Among 8 crystals of three elements, one is sought whose formation energy is -0.36 eV/atom, within 0.08 eV/atom. Each candidate is calculated in turn, using PBE+U in VASP.

The candidates and their known values of mean atomic mass are shown below.

```
candidate   structure  mean atomic mass (u)
VTl2F5           Cmcm                    69
EuGa3Ni         Pm-3m                    84
Eu2Ag12As7        P-6                   101
Eu5Mn2C6         R-3m                    72
K2Mn6O13         C2/m                    29
Mn2Ru2O7        Fd-3m                    39
Eu6Ni16Si7      Fm-3m                    71
BaMn4O8          I4/m                    37
```

The choice is guided by earlier results. For crystals of three elements, those with a higher mean atomic mass mostly show a higher formation energy.

First, Eu2Ag12As7 is calculated. The result is -0.15 eV/atom. This is too high. So the next candidate should have a lower mean atomic mass. It is EuGa3Ni, with a mean atomic mass of 84 u. It gives -0.36 eV/atom. The value is close enough to -0.36 eV/atom. This crystal is therefore the answer.